The task in this exercise is to find the pressure that brings the volume per atom of YNbCS (R3m) to 15.36 Å³, to within 0.03 Å³, using PBEsol as implemented in GPAW. Calculations are available only at the following settings: 0, 1.5, 3 and 6 GPa.

At 6 GPa, the first result is 14.81 Å³. So far the result is too low. We know that pressure lowers the volume per atom. Following that, the next run uses 3 GPa and yields 15.07 Å³.

The linear estimate from the last two runs is about -0.3 GPa. Taking the nearest setting, 0 GPa, we find 15.34 Å³. With this result inside the tolerance, the search ends after three runs.